Target: a minimum optical phonon frequency of 105 cm⁻¹ ± 9 cm⁻¹, among 10 crystals of two elements. Each minimum optical phonon frequency is calculated individually with HISS in the unnamed code.

Known values of volume per atom from earlier calculations are collected here for all candidates.

```json
[
  {"candidate": "Mg2Si", "structure": "antifluorite", "volume per atom (Å³)": 21.1},
  {"candidate": "WSi2", "structure": "I4/mmm", "volume per atom (Å³)": 13.2},
  {"candidate": "PtRu2", "structure": "Immm", "volume per atom (Å³)": 13.7},
  {"candidate": "NbN", "structure": "NiAs type", "volume per atom (Å³)": 10.4},
  {"candidate": "MoAs", "structure": "P6_3/mmc", "volume per atom (Å³)": 15.6},
  {"candidate": "Na3N", "structure": "ReO3 type", "volume per atom (Å³)": 25.7},
  {"candidate": "V2W", "structure": "I4/mmm", "volume per atom (Å³)": 13.8},
  {"candidate": "TiSe2", "structure": "P4_2/mnm", "volume per atom (Å³)": 22.4},
  {"candidate": "TiS2", "structure": "P4_2/mnm", "volume per atom (Å³)": 19.3},
  {"candidate": "Zn2Si", "structure": "antifluorite", "volume per atom (Å³)": 16.9}
]
```

Among crystals of two elements, a larger volume per atom has mostly gone with a lower minimum optical phonon frequency in earlier results. The search uses this to pick candidates.

The first candidate is WSi2, with a minimum optical phonon frequency of 272 cm⁻¹.

That is too high, so a crystal with a larger volume per atom comes next: TiSe2, with a volume per atom of 22.4 Å³. It gives 22 cm⁻¹.

The last two results, on a straight line, reach the target at a volume per atom of about 19.3 Å³. We take TiS2 (19.3 Å³), the nearest remaining, and get 49 cm⁻¹.

Joining the last two results by a straight line gives a volume per atom of about 12.9 Å³. PtRu2, with 13.7 Å³, is nearest among those left and yields 133 cm⁻¹.

A straight line through the two latest results suggests a volume per atom of about 15.6 Å³. The next run is for MoAs, at 15.6 Å³, and gives 109 cm⁻¹.

This is the crystal the search was looking for.